Using MS2 in GPAW, the density of states near the Fermi level is calculated candidate by candidate until one of the 10 crystals that contain copper comes within 0.040 states/eV per atom of 0.224 states/eV per atom. For the crystal structures, a prior relaxation with r2SCAN was used. For each candidate, the table gives the mean atomic mass, which is known beforehand.

| candidate | mean atomic mass (u) |
|---|---|
| TaCu (P4/nmm) | 122 |
| Cu3Ir (Cmmm) | 96 |
| Ti2Cu (I4/mmm) | 53 |
| Sr2CuWO6 (Fm-3m) | 52 |
| CoCuSn2 (P-3m1) | 90 |
| ZrCuHg2 (F-43m) | 139 |
| Hf3Cu (Cu3Au type) | 150 |
| Al4CuRu (C2/m) | 45 |
| Al4CuRh (C2/m) | 46 |
| CuPt2 (I4/mmm) | 151 |

Earlier results for crystals that contain copper show that those with a higher mean atomic mass mostly have a higher density of states near the Fermi level. This guides the choice of candidates.

A first calculation for CoCuSn2 yields a density of states near the Fermi level of 0.582 states/eV per atom. With the result too high, Sr2CuWO6 follows, having a lower mean atomic mass of 52 u. It gives 0.204 states/eV per atom. This is the crystal that was looked for, so the search ends here.